## Search over pressure for a target maximum zone-centre phonon frequency without LO shift in TiSi2 (Fddd)

We have been determining, by calculation with PET-OMAD-S in UPET 0.3.1, which pressure gives TiSi2 (Fddd) a maximum zone-centre phonon frequency without LO shift of 479.78 cm⁻¹ to within 3.00 cm⁻¹. The calculations could only be carried out at 0, 4, 8 and 12 GPa, so the answer has to be read from these settings.

Our starting point was 8 GPa, where the calculation gave 463.42 cm⁻¹.

Since the value was below the target and one run alone gave no indication of direction, we tried 12 GPa next and obtained 480.40 cm⁻¹. Since this is within the tolerance, the search was complete.